# Data on AlAs (zinc blende): mean nearest-neighbour distance versus share of Al replaced by B

At which share of Al replaced by B does the mean nearest-neighbour distance of AlAs (zinc blende) come to 2.08 Å, within 0.02 Å? The question was answered with revTPSS calculations carried out in VASP. Runs are available at 0, 25, 50, 75 and 100 % and at no other settings, which means the setting in question can only be one of these.

The first run, at 25 %, gives 2.27 Å.

Since the value is too high and one run cannot indicate the direction, a second calculation is carried out at 50 %, with a result of 2.22 Å.

The last step went in the right direction but not far enough, so the next run goes further, to 100 %, and gives 2.07 Å.

This satisfies the tolerance, and the search is complete.

Between the runs, a value of exactly 2.08 Å would correspond to about 96.7 %.